### A wanted effective hole mass sought among crystals of space group Pnma

To identify which of 8 crystals of space group Pnma reaches an effective hole mass of 2.0 mₑ, within 0.1 mₑ, the candidates are calculated in turn with GLLB-SC in GPAW. Structures relaxed previously with r2SCAN were used for these calculations.

The candidates are listed below together with their band gap, taken from earlier calculations.

```
candidate  band gap (eV)
As2Se3              1.08
Bi2Se3              1.94
NaTaO3              4.65
CdSnO3              2.63
KTaO3               4.30
CuSbSe2             1.36
BiSeI               2.83
K2ZrO3              7.58
```

Earlier results for crystals of space group Pnma indicate that a larger band gap mostly comes with a larger effective hole mass, and the candidates are chosen with this in mind.

The first candidate is Bi2Se3, for which an effective hole mass of 0.6 mₑ is obtained.

Too low a value is obtained, so the search moves to a larger band gap. For NaTaO3, with 4.65 eV, the result is 2.3 mₑ.

A straight line through the last two results places the target at a band gap of about 4.17 eV. Of the remaining candidates, KTaO3 comes nearest (4.30 eV) and gives 2.0 mₑ.

This crystal matches the target of 2.0 mₑ, and the search is stopped.